Target: an electron affinity of 3.93 eV, within 0.10 eV. The candidates are 14 films with (110) faces. Their electron affinity is calculated one by one with PBE in GPAW. Relaxation of the structures was done first, with r2SCAN.

Each candidate already has a calculated band gap. The values are as follows.

```
candidate	crystal structure	film	band gap (eV)
K2SiF6(110)	Fm-3m	5.7 Å	6.796
Al2SbP(110)	–	9 Å, P at the surface	0.773
ZnSiP2(110)	I-42d	7.6 Å	0.963
CdO(110)	zinc blende	10.8 Å	0.448
BN(110)	zinc blende	6.4 Å	2.188
Al2SbAs(110)	–	9 Å, As at the surface	0.922
CdSiBi2(110)	I-42d	11.5 Å	0.190
SnSeS(110)	Imma	10.6 Å	0.621
Ag4WO4(110)	I4/mmm	9.9 Å	0.985
AlSb(110)	–	9 Å, Sb at the surface	0.808
NaNO2(110)	Imm2	9.1 Å	2.512
GaP(110)	zinc blende	13.6 Å	1.038
ScN(110)	zinc blende	8.6 Å	1.390
InAs(110)	zinc blende	8.6 Å	0.942
```

Earlier results for films with (110) faces show a trend. Those with a larger band gap mostly have a smaller electron affinity. This guides the choice. The rule applies only to films with (110) faces.

The search starts with NaNO2(110). The result is 3.13 eV.

That is too low. The next candidate has a smaller band gap. It is ScN(110), with a band gap of 1.390 eV. It gives 2.15 eV.

With ScN(110), the result drifted away from the target. So the band gap is only a rough guide. The search goes on. Since the value is too low, we look for a smaller band gap. CdSiBi2(110), at 0.190 eV, gives 3.94 eV.

That is the crystal looked for. No further candidates are needed.